# Searching point defects in crystals that contain calcium for a chosen defect formation energy

We have 11 point defects in crystals that contain calcium and want one whose defect formation energy is 2.074 eV, give or take 0.500 eV. The defect formation energy is calculated with UPET at the PET-OMat-S+D3(BJ) level, one crystal at a time.

From earlier calculations we already know the outward shift of the neighbours of each candidate:

| candidate | crystal structure | defect | mean outward shift of neighbours (Å) |
|---|---|---|---|
| CaC2 | I4/mmm | Ca vacancy, cell of 47 atoms | 0.130 |
| CaZnF4 | I4_1/a | Zn vacancy, cell of 23 atoms | 0.462 |
| SrCa3Hg2Sn2 | P-4m2 | Ca-on-Hg antisite, cell of 32 atoms | 0.028 |
| CaSeO4 | I4_1/a | Ca vacancy, cell of 23 atoms | 0.026 |
| CaF2 | fluorite | Ca vacancy, cell of 23 atoms | 0.137 |
| Ca2Ge | I4/mmm | Ca vacancy, +1.5% biaxial strain in the (001) plane, cell of 23 atoms | 0.108 |
| CaS | R-3m | Ca vacancy, +1.2% biaxial strain in the (111) plane, cell of 31 atoms | 0.078 |
| ThCa2HfBr12 | Pmm2 | Br vacancy (site 8 of 8), cell of 31 atoms | -0.018 |
| CaHfO2F2 | R3m | Hf vacancy, cell of 23 atoms | 0.147 |
| Ca2Mg4Bi3As | P3m1 | Mg-on-Ca antisite (6-fold site), cell of 30 atoms | -0.103 |
| CaMg2I6 | – | Mg vacancy, sheet, cell of 26 atoms | -0.098 |

A helpful pattern from earlier results on point defects in crystals that contain calcium is that a larger outward shift of the neighbours usually comes with a higher defect formation energy. We follow it when choosing.

1. We start with the Ca vacancy in CaF2, whose defect formation energy comes out as 13.913 eV.
2. That is too high, so we pick a crystal with a smaller outward shift of the neighbours: the Mg-on-Ca antisite in Ca2Mg4Bi3As, whose outward shift of the neighbours is -0.103 Å. It gives 1.869 eV.

The result is near enough to 2.074 eV, and this crystal is the one we wanted.